## Screening crystals of space group P-3m1 by maximum zone-centre phonon frequency without LO shift

Which of 9 crystals of space group P-3m1 gives a maximum zone-centre phonon frequency without LO shift of 328 cm⁻¹? We accept results within 30 cm⁻¹. Calculations use PBE in VASP 6.6.1, one candidate at a time.

The table below shows the mean nearest-neighbour distance for each candidate. These values come from earlier calculations.

| candidate | mean nearest-neighbour distance (Å) |
|---|---|
| K3LiCr2O8 | 1.934 |
| NbAl2Ru3 | 2.621 |
| Lu2O3 | 2.217 |
| ZnPtSn2 | 2.701 |
| HfAl2CdO6 | 1.922 |
| Ga3Ag2 | 2.704 |
| LaYO3 | 2.365 |
| Sr2CaO3 | 2.529 |
| CeAg2As2 | 2.745 |

In earlier results for crystals of space group P-3m1, candidates whose mean nearest-neighbour distance is larger mostly have a maximum zone-centre phonon frequency without LO shift that is lower. We rely on this when choosing.

The search begins with Lu2O3, which gives 522 cm⁻¹. The result is above the target. The next candidate should have a larger mean nearest-neighbour distance. We take LaYO3, whose mean nearest-neighbour distance is 2.365 Å, and get 528 cm⁻¹. With LaYO3, the value moved away from the target. This shows that the mean nearest-neighbour distance is only a rough guide. Since the value is too high, we look for a larger mean nearest-neighbour distance. NbAl2Ru3 has 2.621 Å. It gives 318 cm⁻¹. The result is close enough to the target. So this crystal is the one we wanted.